Searching among point defects in crystals that contain potassium for a target defect formation energy

To find which of 12 point defects in crystals that contain potassium reaches a defect formation energy of 1.311 eV within 0.100 eV, the candidates are calculated one by one with PBEsol in GPAW 26.7.0. Listed in the following table is the maximum shift of a host atom of each candidate, as obtained in earlier calculations.

```
candidate  crystal structure                                                                 defect  max. shift of a host atom (Å)
K3Na3B2S6                P-1                              S vacancy (site 2 of 3), cell of 27 atoms                            0.3
KLiTe                 P4/nmm  Te vacancy, +1.5% biaxial strain in the (001) plane, cell of 23 atoms                            0.1
K4ZnAs2                 R-3m                                      Li interstitial, cell of 29 atoms                            2.9
KICl2                 P2_1/c                              I vacancy (2-fold site), cell of 31 atoms                            0.8
K2AlF5                P4/mmm                                       K interstitial, cell of 33 atoms                            0.4
K3ZnH5                I4/mcm                                           Zn vacancy, cell of 35 atoms                            0.9
KGa2In2               I4/mmm                                     K-on-In antisite, cell of 25 atoms                            0.3
KAlF4                 P4/mbm                                       F interstitial, cell of 25 atoms                            0.8
K2GeAs2                 Ibam                                           As vacancy, cell of 29 atoms                            0.2
K2Na3F5                 R-3m                                       H interstitial, cell of 31 atoms                            0.1
CsK3IBr3               Pm-3m                                            K vacancy, cell of 31 atoms                            0.3
K2GeF6                 P-3m1                                       F interstitial, cell of 28 atoms                            0.6
```

For point defects in crystals that contain potassium, earlier results indicate that a larger maximum shift of a host atom usually comes with a lower defect formation energy. The search uses this as a guide. For the F interstitial in K2GeF6, the first candidate, the defect formation energy comes out as 1.112 eV. To bring the value up, the next candidate is the K interstitial in K2AlF5, whose maximum shift of a host atom is smaller at 0.4 Å. The result is 1.370 eV. With this result inside the tolerance, the search among crystals ends after two runs.